Which of 10 films with (001) faces has an ionisation energy of 6.645 eV, within 0.090 eV? We calculate the ionisation energy for one candidate at a time with PBE in SIESTA 5.4.2. The geometries were taken from an earlier relaxation carried out with PBEsol.

For reference, the following table lists the band gap of each candidate, taken from earlier calculations.

```
candidate,crystal structure,film,band gap (eV)
Na2Li3Br5(001),–,"14 Å, Na at the surface",5.178
Si3Ge2(001),C2/m,"10.6 Å, H-capped",1.132
Zn3W3Se4O8(001),–,"7 Å, Se at the surface",0.322
Na2CdSnS4(001),I-42m,13.1 Å,0.735
MnWO4(001),P2/c,5.0 Å,1.779
SiSn(001),Pmma,"12.1 Å, H-capped",0.349
SiO2(001),rutile,9.4 Å,2.311
LaScO3(001),Pnma,8.5 Å,3.551
BiVO4(001),I4_1/a,11.6 Å,2.147
Ca3AsN(001),Pnma,13.3 Å,0.880
```

Earlier work on films with (001) faces suggests a helpful rule for them: where the band gap is larger, the ionisation energy is mostly higher as well. This guides the choice. First up is MnWO4(001), which gives 5.647 eV. With the result below the target, we try SiO2(001), whose band gap of 2.311 eV is larger. Its result is 6.635 eV. So this crystal is the one sought, found in two runs.